### Screening crystals of space group R-3m for a target density

This section describes a search among 12 crystals of space group R-3m for one whose density equals 16.38 g/cm³, within 0.30 g/cm³. Each candidate is calculated individually with PBEsol in the unnamed code.

The following table lists the candidates and their known mean atomic mass.

| candidate | mean atomic mass (u) |
|---|---|
| Ta2CS | 101.5 |
| Hf2Al3Ni | 82.8 |
| LiAsSe2 | 60.0 |
| RhRu | 102.0 |
| CuIr | 127.9 |
| NaWO2 | 59.7 |
| Tl4MoPbCl12 | 85.9 |
| AlGaAu | 97.9 |
| LiYSe2 | 63.4 |
| InCuSn | 99.0 |
| CsLaS2 | 84.0 |
| Zr2Hf2SnS10 | 65.2 |

Among crystals of space group R-3m, a higher mean atomic mass has mostly been found together with a higher density in earlier results, and the search is directed accordingly. The search begins with InCuSn. Its density is calculated to be 7.83 g/cm³. Since the result falls short of the target, the next candidate should have a higher mean atomic mass. CuIr, at 127.9 u, is selected and yields 16.41 g/cm³. This crystal is therefore the one sought, and the search ends after two runs.